Using PBE in VASP 6.6.1, we look for the strain along [001] under uniaxial stress that brings the density of TiCrN2 (P4/mmm) to 5.859 g/cm³, with a tolerance of 0.006 g/cm³. The available settings are limited to -3, -2, -1 and 0 %.

The first run, at 0 %, gives 5.733 g/cm³. Our current value is too low, and stretching a crystal usually lowers its density. The search therefore moves to -1 %, which gives 5.774 g/cm³. A linear estimate from the last two runs points to about -3.1 %. The nearest setting we can use is -3 %, and it gives 5.857 g/cm³. The result falls within the tolerance, so the search is finished after three runs.

For reference, here are all of these runs again, in the order they were carried out.

\begin{tabular}{lr}
\hline
strain (\%) & density (g/cm³) \\
\hline
0 & 5.733 \\
-1 & 5.774 \\
-3 & 5.857 \\
\hline
\end{tabular}